# Setting the density of SnSb (rock salt) by varying the strain along [001] under uniaxial stress

For SnSb (rock salt), we look for the strain along [001] under uniaxial stress that brings the density to 6.955 g/cm³, within 0.005 g/cm³. The runs are done with r2SCAN in VASP. Runs can only be done at -1, -0.5, 0, +0.5 and +1 %. Nothing in between is available.

A first run at 0 % gives a value of 6.903 g/cm³.

We know that stretching a crystal usually lowers its density. With the value so far too low, the next setting to try is -1 %. It gives 6.953 g/cm³. The target of 6.955 g/cm³ is met within the tolerance, and the search finishes after two runs.